### Searching among crystals that contain zirconium for a given volume per atom

In this exercise, the volume per atom of 14 crystals that contain zirconium is calculated candidate by candidate with PBE in the unnamed code, until one is found at 14.35 Å³ within 0.70 Å³.

The table below gives the mean atomic mass of every candidate, which is known beforehand.

```
candidate,mean atomic mass (u)
CaZr (WC type),66
Zr3H (P3m1),69
YZr2O2 (P-6m2),61
Zr3Cd2 (P4/mmm),100
Zr2PdSi4Ge (Amm2),59
Zr4Cl (Pm-3m),80
Zr2TiO6 (C2/m),36
ZrTa2N4 (Pmma),73
ZrSb4S3 (C2/m),84
Zr4W (Pm-3m),110
ZrB2 (P4_2/nnm),38
ZrO2 (I4_1/amd),41
Zr2Mo (P6/mmm),93
Zr3S2 (I4/mmm),68
```

Since earlier results for crystals that contain zirconium show that a higher mean atomic mass mostly accompanies a larger volume per atom, we let the mean atomic mass guide the choice.

1. For Zr2PdSi4Ge, the first candidate, the volume per atom is found to be 17.53 Å³.
2. The result exceeds the target. We therefore turn to ZrO2, whose mean atomic mass is lower at 41 u, and obtain 14.57 Å³.

This crystal is therefore the one sought, and the search ends here.